## Which pressure gives LuTaO4 (P-4m2) the wanted band gap

At which pressure does LuTaO4 (P-4m2) have a band gap of 2.198 eV, within 0.006 eV? The calculations below, done with PBE in CP2K 2026.2, answer this. The available settings for runs are 0, 5, 10 and 15 GPa, and no others.

The first setting is 5 GPa. The result is 2.145 eV. That is too low, and one run does not show which way to go, so the second run is at 10 GPa. It gives 2.113 eV. The linear estimate from the last two runs is about -3.3 GPa. The closest setting available is 0 GPa, giving 2.198 eV. That is close enough to 2.198 eV, so no further runs are needed.